Here we search for one setting. What pressure brings the density of ScAl2 (cubic Laves) to 3.10 g/cm³? We accept any result within 0.01 g/cm³. The runs use the unnamed code with PBEsol. Our choice is limited to -1, 0, 0.7 and 1.5 GPa. Any other setting is outside what we can compute.

First try: 0 GPa. This gives 3.08 g/cm³. Physics tells us that pressure raises the density. The value is too low, so we step to 0.7 GPa. The result is 3.10 g/cm³. The result lies within the tolerance. The search is over after two runs.